The aim is to find the pressure at which the volume per atom of LiBC (P6_3/mmc) reaches 7.1 Å³, within 0.1 Å³. This is determined with PW91 calculations in GPAW. Runs are available at 0, 3, 6 and 12 GPa and at no intermediate or further settings.

Starting at 0 GPa, the calculated value is 7.7 Å³. So far the result is too high. From physics, pressure lowers the volume per atom. Accordingly, 3 GPa was run next, and it gave 7.5 Å³.

Continuing in the same direction to 6 GPa gives 7.4 Å³, as the previous step was too short. The straight line through the two most recent results crosses the target at about 15.0 GPa. At 12 GPa, the nearest setting available, the result is 7.1 Å³. This is within the tolerance, so the search ends after four runs.